The task is to determine the biaxial strain in the (0001) plane that brings the volume per atom of Au5Pd3Sn8 (P-3m1) to 21.60 Å³ within 0.03 Å³. All runs use r2SCAN in VASP. Calculations can be carried out for -1.5, -0.75, 0, +0.75 and +1.5 % only, and at no other setting.

A first calculation at 0 % returns 21.74 Å³. Value so far: too high. Known behaviour: stretching a crystal usually gives it more volume. Next setting: -0.75 %, result 21.59 Å³. The result meets the target of 21.60 Å³ within tolerance. The search ends after two runs.